# Searching films with (001) faces for a given ionisation energy

Which of these 13 films with (001) faces has an ionisation energy of 5.19 eV, within 0.20 eV? We find out by calculating one candidate after another with LAK in VASP. Structure relaxation was done separately, with r2SCAN. From earlier calculations, the band gap of each candidate is already known:

| candidate | crystal structure | film | band gap (eV) |
|---|---|---|---|
| BaGeO3(001) | P2_12_12_1 | 12.8 Å | 4.1 |
| TiO2(001) | Pnma | 18.0 Å | 3.2 |
| CaMoO4(001) | I4_1/a | 11.3 Å | 3.8 |
| SnO2(001) | Pbcn | 10.5 Å | 1.2 |
| Sc2AlN3(001) | C2/m | 17.7 Å | 1.2 |
| SnSe(001) | rock salt | 12.0 Å | 1.1 |
| Li4HN(001) | I4_1/a | 9.8 Å | 1.0 |
| PtSnSe(001) | P2_13 | 6.4 Å | 0.9 |
| MgGeO3(001) | Pnma | 5.0 Å | 2.9 |
| MgHf2O5(001) | Cmcm | 10.4 Å | 3.9 |
| PbS(001) | rock salt | 14.8 Å | 1.4 |
| ZrGeO4(001) | I4_1/a | 10.5 Å | 4.7 |
| YAsO4(001) | I4_1/a | 11.1 Å | 4.7 |

Earlier results on films with (001) faces link the two properties. Where the band gap is larger, the ionisation energy is mostly higher as well, and this guides which candidate to try.

Sc2AlN3(001) first. Its ionisation energy is 3.81 eV. Too low, so we go to a larger band gap: MgGeO3(001) (2.9 eV), which gives 6.52 eV. The result is above the target, so we move to a smaller band gap. PbS(001) has 1.4 eV and gives 4.48 eV. So this is where the search stops. Going by the results so far and the rule we used to pick candidates, the crystal we want should have a band gap between 1.4 eV and 2.9 eV. None of the untried candidates falls in that range. The closest we got was PbS(001)'s, at 4.48 eV.